The question is which share of O replaced by F brings the lattice parameter a of ZrO2 (I4_1/amd) to 4.01 Å, within 0.01 Å. Calculations with r2SCAN in the unnamed plane-wave code answer it. Runs are possible only at 0, 5, 12.5 and 25 %.

The search starts at 12.5 %. The result is 4.09 Å. Too high. A probe at 25 % is needed to find the direction. It yields 4.15 Å.

The last step went the wrong way. The next run is at 5 %, on the other side. It gives 4.04 Å. The value improved but still misses the target. The search moves on to 0 % and gets 4.01 Å. The target is met at 0 %, with 4.01 Å. In total, four runs were needed.